### Adjusting the biaxial strain in the (110) plane to set the density of Zn2TeS (P-4m2)

Using Stillinger-Weber in LAMMPS 22 Jul 2025, we look for the biaxial strain in the (110) plane at which the density of Zn2TeS (P-4m2) equals 5.00 g/cm³ to within 0.01 g/cm³. Keep in mind that calculations can be run only at -2.25, -1.5, -0.75 and 0 %, so the answer has to be one of these settings.

A first run at 0 % yields 4.98 g/cm³. The result so far is too low, and stretching a crystal usually lowers its density. On that basis the search continues with -0.75 %, which returns 5.01 g/cm³. With this result inside the tolerance, the search is complete. It took two runs in total. If we interpolate between the runs, the setting for exactly 5.00 g/cm³ comes out at about -0.500 %.